A search among films with (11-20) faces for a given ionisation energy

The search looks among 13 films with (11-20) faces for one with an ionisation energy of 4.686 eV ± 0.050 eV. Candidates are calculated one by one with PBEsol in VASP.

For each candidate, the band gap is known from earlier calculations:

| candidate | crystal structure | film | band gap (eV) |
|---|---|---|---|
| MgZnCdP2(11-20) | – | 8 Å, Cd at the surface | 0.334 |
| Cd2HgTeS2(11-20) | P3m1 | 8.6 Å | 1.138 |
| MgPbSeS(11-20) | R3m | 8.0 Å | 1.734 |
| InAgGe2O6(11-20) | R-3 | 10.4 Å | 1.221 |
| Y2ScAlN4(11-20) | R3m | 4.9 Å | 0.344 |
| Mg3ZnS4(11-20) | R-3m | 7.3 Å | 1.672 |
| HgPbTeS(11-20) | R3m | 9.6 Å | 1.124 |
| AlGa4P5(11-20) | R3m | 7.7 Å | 1.147 |
| Si3GeSn2(11-20) | P3m1 | 6.2 Å, H-capped | 1.396 |
| Mg2AsI(11-20) | R3m | 6.6 Å | 1.354 |
| Sn2SbBr(11-20) | P-6m2 | 4.3 Å | 0.293 |
| GaAlSb2(11-20) | R3m | 8.7 Å | 0.585 |
| In3As2N(11-20) | P3m1 | 6.0 Å | 0.367 |

Within films with (11-20) faces, earlier results link a larger band gap to a higher ionisation energy in most cases. Candidates are chosen with this in mind. The first candidate is Y2ScAlN4(11-20), with an ionisation energy of 3.313 eV. Too low. Next is InAgGe2O6(11-20), whose band gap is larger at 1.221 eV. Result: 6.912 eV. The last two results, on a straight line, place the target near a band gap of 0.679 eV. We take GaAlSb2(11-20), the closest of the rest at 0.585 eV, and obtain 4.715 eV. With this result the crystal in question is found, after three runs.